## Setting the lattice parameter a of MoPbO3 (cubic perovskite) through the choice of pressure

The task is to find the pressure that puts the lattice parameter a of MoPbO3 (cubic perovskite) at 3.949 Å, with a tolerance of 0.002 Å. We calculate with PBEsol, using VASP 6.6.1. The available settings are 0, 2, 4 and 6 GPa. There are no runs at any other setting.

The first calculation, at 0 GPa, yields 3.975 Å. The value so far is too high. Since pressure usually shortens the lattice parameters, the next setting to try is 2 GPa, on the side that this points to. It gives 3.962 Å. Draw a straight line through the last two points: it hits the target near 4.0 GPa. We take 4 GPa, the closest setting, and get 3.950 Å. That is close enough to 3.949 Å, within the tolerance, so the search ends after three runs.